The share of Te replaced by S that brings the bulk modulus of HgTe (zinc blende) to 60.31 GPa ± 1.00 GPa is sought, using Stillinger-Weber in LAMMPS. Calculations can be set up at 0, 25, 50, 75 and 100 % and at no other settings.

Starting at 25 % gives 47.30 GPa. This is too low, and one run does not show which direction raises it. A second run at 50 % gives 51.12 GPa. The trend is correct but the target is not reached. At 75 %: 60.50 GPa. The result lies within the tolerance, and no further runs are needed. The interpolated setting for exactly 60.31 GPa is about 74.5 %.